# Search over biaxial strain in the (001) plane for the target band gap of LaYAl2O6 (I-42m)

At what biaxial strain in the (001) plane does the band gap of LaYAl2O6 (I-42m) reach 3.785 eV, within 0.009 eV? Calculations with PBE in Quantum ESPRESSO were used to find out. Structures were relaxed with PBEsol first, and the properties were then calculated on those fixed structures with a different method. Calculations are available only at the following settings: -0.8, 0, +0.8 and +1.6 %.

A first calculation at +1.6 % yields 3.826 eV. The first run sat at one end of the available settings and its value came out too high. That leaves only the settings on one side, so the next run uses 0 %, which gives 3.715 eV. A straight-line estimate through the last two runs lands at about +1.01 %. Since +0.8 % is the nearest available setting, that was run next, giving 3.783 eV. The search is finished: the result lies within the tolerance, reached in three runs.